Finding the biaxial strain in the (0001) plane that gives MnNiGe (P6_3/mmc) the wanted maximum atomic spin moment

The question here is what biaxial strain in the (0001) plane brings the maximum atomic spin moment of MnNiGe (P6_3/mmc) to 2.573 μB, to within 0.010 μB. Calculations with PBE in GPAW 26.7.0 answer it. For this check, the available settings are -3, -2, -1 and 0 %, so the answer has to come from one of those.

The first calculation, at 0 %, gives 2.771 μB. The value from the first run is too high, and that run used the end setting of the range. So the only settings worth trying are on the opposite side. With -1 % the result is 2.686 μB.

A straight line through the last two runs reaches the target at about -2.3 %. The nearest available setting is -2 %, which gives 2.620 μB. A linear estimate gives about -2.7 %. The closest available setting is -3 %, with 2.577 μB. Good enough. The search ends here, after four runs in total.